### Biaxial strain in the (100) plane as a handle on the band gap of ZrTi3O8 (P2/m)

Here's the question: at which biaxial strain in the (100) plane does the band gap of ZrTi3O8 (P2/m) reach 2.09 eV, to within 0.01 eV? We answer it with PBE calculations in VASP. Our options for the calculation are -3, -1.5, 0, +1.5 and +3 %. Any answer has to be one of these.

Our first run is at 0 %, and it returns 1.93 eV. Too low, then. With a single point there's no telling which direction helps, so we try +1.5 % and get 1.88 eV. Drawing a straight line through these two points, the target falls at roughly -4.8 %. We go to -3 %, the closest setting we can use, and get 2.09 eV. That is within the tolerance, so we stop.